### A search of crystals of four elements for a prescribed band gap

Calculations with PBE+D3(BJ) in CP2K are used to find, among 15 crystals of four elements, one with a band gap of 0.4 eV within 0.1 eV. Each calculation treats a single candidate. All calculations use structures relaxed beforehand with PBEsol.

The mean atomic mass of each candidate is already known and is listed in the following table.

| candidate | structure | mean atomic mass (u) |
|---|---|---|
| Si4Ge2SnC3 | P3m1 | 41.23 |
| Mg2GeS2O2 | Cm | 31.05 |
| MgZn3CdO5 | Cm | 41.28 |
| RbNaLi2Se4 | P-3m1 | 54.78 |
| AlGaIn2As4 | P3m1 | 78.25 |
| Ag2P2Te3S3 | Cm | 75.67 |
| LiP2HO6 | R32 | 16.59 |
| Ga3In2As4P | I-4m2 | 76.95 |
| Ga4SbAs2P | P-42m | 72.68 |
| GaIn3AsP3 | Pmm2 | 72.75 |
| Li4TeSeO8 | Amm2 | 25.88 |
| MgZn3CdSe5 | R3m | 72.77 |
| Cu4SiSnO8 | I-4 | 37.78 |
| LaAl2BiO6 | I-42m | 49.78 |
| Cs2NaInI6 | P4/mmm | 116.50 |

Among crystals of four elements, a higher mean atomic mass has mostly gone with a smaller band gap in earlier results, and the choice is made accordingly.

For Cs2NaInI6, the first candidate, the calculation gives 0.0 eV. This is too low, so a crystal with a lower mean atomic mass is taken next: AlGaIn2As4, with a mean atomic mass of 78.25 u. It gives 0.0 eV. Being below the target, the result points to a crystal with a lower mean atomic mass. For GaIn3AsP3, with 72.75 u, the calculation gives 0.4 eV. This is the crystal that was looked for, and the search stops here.